# Selecting among crystals of space group Cm that contain sulfur by density

The search covers 9 crystals of space group Cm that contain sulfur for a density of 5.526 g/cm³ ± 0.070 g/cm³. Each candidate is calculated separately with PBE+D3 in CP2K 2026.2. The table gives the known mean atomic mass of every candidate.

```
candidate	mean atomic mass (u)
Bi4TeSe3S2	126.46
Sb4Te3Se2S	105.98
Sb4Te3S3	96.60
Bi2Sb2Te3S3	114.05
Bi3SbTe3SeS2	127.46
Sn4SeS7	64.85
Sb6Te4Se3S2	102.80
Bi6Te4Se3S2	137.69
Hg3SeS2	124.14
```

Earlier results for crystals of space group Cm that contain sulfur show that those with a higher mean atomic mass mostly have a higher density. This guides the choice of the next candidate.

The search starts with Bi3SbTe3SeS2: density is 6.872 g/cm³.

To bring the value down, Sb4Te3S3 (mean atomic mass 96.60 u, so lower) is tried: 5.536 g/cm³.

That meets the target within the tolerance. This crystal is the one sought, and the search ends here.